**How the strain along [100] under uniaxial stress can be chosen to give YGa2InO6 (Cm) a required transverse strain**

This section shows how the strain along [100] under uniaxial stress needed for a transverse strain of −0.7 % in YGa2InO6 (Cm) can be found by calculation. We accept a deviation of 0.1 % and use PBE in VASP. It should be kept in mind that runs are possible at -2.4, -1.2, +1.2 and +2.4 % and at no other settings.

Our starting point is +1.2 %, which gives −0.3 %. The value so far is too high. We know that a crystal that is stretched in one direction usually shrinks across it, so the next setting to try is +2.4 %. It gives −0.7 %. The result meets the target of −0.7 % within the tolerance, and no further runs are needed.